Using Quantum ESPRESSO with PBEsol, we search for the biaxial strain in the (001) plane at which the minimum direct gap of SrHfO3 (Pnma) comes to 4.247 eV within 0.020 eV. The choice is restricted to the settings 0, +1.2, +2.4 and +3.6 %, since runs are possible at these values only.

At 0 %, the starting point, the result is 4.336 eV. With the first run already at an end of the range and its value too high, there was just one direction left to go. Moving that way to +2.4 % gave 4.080 eV.

A linear estimate from the last two results puts the target near +0.8 %. We therefore run at +1.2 %, the closest available setting, and obtain 4.241 eV. This is close enough to the target of 4.247 eV, within the tolerance, and the search ends after three runs.